We sought the pressure at which the lattice parameter a of Al2Cu (I4/mcm) reaches 5.91 Å within 0.01 Å, using EAM calculations in LAMMPS. Calculations are available only at the following settings: 0, 3, 6 and 9 GPa.

The first run, at 9 GPa, gives 5.87 Å. It is known that pressure usually shortens the lattice parameters. As the value so far was too low, the search moved to 6 GPa, where the result was 5.91 Å. This lies within the tolerance of the target value, and the search therefore stops here.